This search asks which of 11 crystals of space group R3 has a formation energy of -2.6764 eV/atom, within 0.1000 eV/atom. We calculate the formation energy with PBE in SIESTA, one candidate at a time.

The mean atomic mass is available in advance for every candidate and appears in the table below.

```
candidate       mean atomic mass (u)
Sr3CaSc2Ru2O12                 39.35
VAl3O6                         22.79
Co3WSi3Ge                      64.69
Co3NiSi4                       43.48
Co3PdSi4                       49.44
Co3PtSi4                       60.53
Co4Si3Ge                       49.08
LiNbWO6                        42.19
LaAl2GaO6                      35.86
LaYAlGaO6                      42.05
Nb3AlCuMo3                     82.14
```

In earlier results, crystals of space group R3 whose mean atomic mass is higher mostly show a formation energy that is higher. The choice of candidates relies on this. We start with Co4Si3Ge, whose formation energy comes out as -0.4472 eV/atom. Since the value is too high, we move to a lower mean atomic mass and calculate VAl3O6 (22.79 u), which yields -2.7899 eV/atom. Since the value is too low, we move to a higher mean atomic mass and calculate LaAl2GaO6 (35.86 u), which yields -2.7276 eV/atom. That matches the target of -2.6764 eV/atom within the tolerance, and the search ends after three runs.